We looked for a crystal among 14 crystals of three elements whose longitudinal speed of sound is 2.986 km/s, with a tolerance of 0.200 km/s. Each candidate was calculated in turn with PET-OMat-S in UPET.

The table below lists the volume per atom of each candidate, taken from earlier calculations.

| candidate | structure | volume per atom (Å³) |
|---|---|---|
| Nb2NiPt | Pmm2 | 15.63 |
| ScNbGa2 | P4/mmm | 17.55 |
| Hf4GaN3 | P6_3/mmc | 13.63 |
| BaPbS2 | P2_1/c | 31.86 |
| HfMoO4 | P2_1 | 11.50 |
| ScInN2 | P2/m | 12.29 |
| HfPdTe4 | P-3m1 | 28.98 |
| Ga3InN4 | P3m1 | 12.81 |
| ZrGaAu | half-Heusler | 20.87 |
| ZnBeS2 | P-4m2 | 17.20 |
| AlGa3Co4 | Im-3m | 11.87 |
| CaRh2O6 | P-31m | 12.99 |
| CdCu2Pb | Heusler | 18.66 |
| CoPdB2 | P2_1/m | 9.23 |

Among crystals of three elements, earlier results show that a lower longitudinal speed of sound is mostly found where the volume per atom is larger. This guided our choice.

We started with HfMoO4, which gives 6.505 km/s.

The result is too high. BaPbS2, with a volume per atom of 31.86 Å³, is a candidate with a larger volume per atom, and it gives 2.994 km/s.

That is close enough, so this is the one.